Finding the share of Te replaced by Se that gives HgTe (zinc blende) a chosen volume per atom

We want the volume per atom of HgTe (zinc blende) to come to 34.44 Å³, give or take 0.30 Å³, by changing the share of Te replaced by Se. Each run is a calculation with PBE in the unnamed code. Only the following settings are available for runs: 0, 25, 50, 75 and 100 %.

The run at 25 % comes first and gives 35.22 Å³. This is too high, and one run cannot tell us which way to go. A second run at 0 % gives 36.79 Å³. The last step went the wrong way, so we try 75 %, on the other side. This gives 32.16 Å³. We now know the target lies between 25 % and 75 %. So we choose 50 % and obtain 33.68 Å³. No setting meets the target of 34.44 Å³. Its value lies between the results for the neighbouring settings 25 % and 50 %, but both miss the tolerance. The nearer one is 50 %, which gives 33.68 Å³. Interpolating linearly between them, the target would be reached at about 38 %.